The volume per atom of W2Mo2Se5S3 (Pm) should come to 18.07 Å³, within 0.08 Å³. I searched for the biaxial strain in the (001) plane that does this, using GFN1-xTB in tblite 0.8.0. Keep in mind that the settings are limited to -2.4, -1.2, 0, +1.2 and +2.4 %.

At 0 %, the result was 18.49 Å³.

The value is too high. From physics, stretching a crystal usually gives it more volume. So the next run uses -2.4 %. The result is 17.71 Å³.

From the last two runs, a linear estimate gives roughly -1.3 %. So I ran -1.2 %, the nearest setting. That gave 18.10 Å³.

This lies within the tolerance of the target. The search took three runs.